## Searching crystals of four elements for a target effective electron mass

We search 15 crystals of four elements for an effective electron mass of 0.382 mₑ, with a tolerance of 0.020 mₑ. Candidates are calculated one by one using r2SCAN+D3(BJ)-ATM in the unnamed code.

Known values of the band gap from earlier calculations are given for all candidates in the table below.

```
candidate,structure,band gap (eV)
Ge2SnSe3S3,P31m,0.64
Na3LiNb4O12,C2,4.21
Ba3TaNbO8,R3m,5.29
Cd2AgCCl,Imma,1.45
CaCdSn2P4,I-4,1.17
Ga4TeSe2S,Cm,1.30
Zn2SiGeP4,I-4,1.38
Mg2Zn2CdO5,Imm2,1.34
HfZn2SnO6,R3,3.11
HfSi2GeO8,Pm,2.54
Hf2SiSnO8,I-4m2,4.23
LiSiNO,Pca2_1,6.26
Ga2Cu2Se3S,C2,0.79
Cs4GeSnCl12,R-3m,2.79
MgCdSi2P4,I-4,1.70
```

The search is guided by earlier results for crystals of four elements: where the band gap is larger, the effective electron mass is mostly larger too.

1. The search begins with CaCdSn2P4, which gives 0.142 mₑ.
2. This is too low, so the next candidate has a larger band gap: MgCdSi2P4, with 1.70 eV. It gives 0.392 mₑ.

With this result the target of 0.382 mₑ is met, and the search among the crystals is complete.